We searched 9 crystals of space group P3m1 for one with a minimum direct gap of 2.88 eV, to within 0.09 eV. Candidates were calculated one after the other with mBJ in VASP. Before these calculations, the structures were relaxed with a different method, LDA. Before the search, the mean atomic mass of each candidate was already available. It is listed below.

```json
[
  {"candidate": "ScInO3", "mean atomic mass (u)": 42},
  {"candidate": "Al2InP3", "mean atomic mass (u)": 44},
  {"candidate": "MgCdS2", "mean atomic mass (u)": 50},
  {"candidate": "Al2InAs3", "mean atomic mass (u)": 66},
  {"candidate": "Cd3SeS2", "mean atomic mass (u)": 80},
  {"candidate": "MgZn2S3", "mean atomic mass (u)": 42},
  {"candidate": "MgZn2CdO4", "mean atomic mass (u)": 41},
  {"candidate": "Mg3Te2Se", "mean atomic mass (u)": 68},
  {"candidate": "Al2InSb3", "mean atomic mass (u)": 89}
]
```

The choice is guided by earlier results for crystals of space group P3m1: those with a higher mean atomic mass mostly have a smaller minimum direct gap.

1. We started with Cd3SeS2, which gives 2.24 eV.
2. Since the result is too low, we moved to a lower mean atomic mass and calculated Al2InAs3 (66 u), obtaining 1.81 eV.
3. With Al2InAs3, the result went the wrong way, which means the mean atomic mass is not all that counts. We nevertheless continue the search. Since the result is too low, we moved to a lower mean atomic mass and calculated Al2InP3 (44 u), obtaining 2.82 eV.

With this result, the crystal is identified after three runs.